This entry records a search for the strain along [001] under uniaxial stress at which Ba2ZrTiO6 (Pmm2) has a minimum direct gap of 3.395 eV, to within 0.008 eV. All runs use LAK in VASP. Structural relaxation was carried out separately, with r2SCAN, before the present calculations. Only the settings -0.75, 0, +0.75 and +1.5 % were available for the calculations.

At 0 %, the result was 3.297 eV. The value falls short of the target, and one run alone does not indicate the direction. A second run at +0.75 % gave 3.365 eV.

The last step went in the right direction but not far enough. The next run, at +1.5 %, gave 3.398 eV. The result agrees with the target of 3.395 eV within the tolerance, so no further runs are needed. The search took three runs.